## Films that contain oxygen with a chosen electron affinity

Here we look for a crystal among 11 films that contain oxygen with an electron affinity of 5.506 eV, within 0.100 eV, calculating the electron affinity with LAK in VASP 6.6.1 candidate by candidate. Each crystal structure had first been relaxed with PBEsol, and these calculations build on that. For each candidate, the band gap is known from earlier calculations:

| candidate | crystal structure | film | band gap (eV) |
|---|---|---|---|
| Si4AsN3O2(110) | – | 9 Å, As at the surface | 1.1 |
| Ti2SeO3(101) | – | 10 Å, Se at the surface | 1.3 |
| MgGe3SnO8(100) | – | 10 Å, Sn at the surface | 4.0 |
| Mg2Ge3O8(100) | – | 10 Å, Mg at the surface | 4.0 |
| BaO(001) | rock salt | 11.2 Å | 2.3 |
| In2O3(110) | C2/m | 6.4 Å | 1.8 |
| HfSnO4(010) | Cmmm | 13.6 Å | 2.5 |
| Al2O3(100) | – | 12 Å, Al at the surface | 5.3 |
| Ge3Sn3S4O8(001) | – | 8 Å, S at the surface | 1.0 |
| LiCoO2(11-20) | R-3m | 5.6 Å | 0.6 |
| ZrSiO4(110) | I4_1/amd | 9.4 Å | 4.8 |

In earlier results for films that contain oxygen, the ones with a larger band gap mostly had a smaller electron affinity. This serves as a guide for the search.

The search starts with Ge3Sn3S4O8(001), which gives 5.629 eV.

That is too high, so the next candidate has a larger band gap: Ti2SeO3(101), with 1.3 eV. It gives 5.473 eV.

With 5.473 eV, Ti2SeO3(101) meets the target of 5.506 eV, after two runs.